We want the share of Si replaced by Sn at which Si3Ge3N8 (Pm) has a formation energy of -0.76 eV/atom, give or take 0.04 eV/atom, and find it with PET-MAD-S 1.6 in UPET. Only the settings 0, 33.3, 66.7 and 100 % are available for runs.

A first calculation at 66.7 % yields -0.19 eV/atom. That is too high, and a single run does not show which way to go, so a second run is made at 100 %. It gives 0.06 eV/atom. Wrong direction, then: the next run is on the other side, at 0 %, and gives -0.74 eV/atom. That is within the tolerance, and the search is complete.